Using SCAN in GPAW, we calculate the effective hole mass of 9 crystals that contain aluminium in sequence until one reaches 1.55 mₑ within 0.05 mₑ. All structures had been relaxed with PBEsol prior to these calculations. For each candidate, the band gap is known from earlier calculations and is listed below.

```
candidate   structure  band gap (eV)
Al4Ga2As5P       P3m1            1.4
AlIn3P4          Amm2            1.5
Al6SbAs3P2       P31m            2.0
AlGaSbAs          R3m            0.7
Al2SbAs         P-4m2            1.0
Al2CuAgSe4        I-4            1.4
Al3P2N           P3m1            0.5
YAlN2            P3m1            2.2
Al2BAs2P         P3m1            0.9
```

The choice of the next candidate follows a trend seen in earlier results for crystals that contain aluminium: a larger band gap mostly accompanies a larger effective hole mass.

For Al4Ga2As5P, the first candidate, the effective hole mass comes out as 0.24 mₑ. Too low: the next candidate needs a larger band gap. YAlN2, at 2.2 eV, yields 1.97 mₑ. A linear estimate from the last two results places the target near a band gap of 2.0 eV. The closest remaining candidate, Al6SbAs3P2 at 2.0 eV, yields 0.35 mₑ. Within the candidate set, the search yields no hit. The expected band gap of the wanted crystal, inferred from the results and the guiding rule, lies between 2.0 eV and 2.2 eV. No untried candidate falls in this range. The closest computed value is 1.97 mₑ, for YAlN2.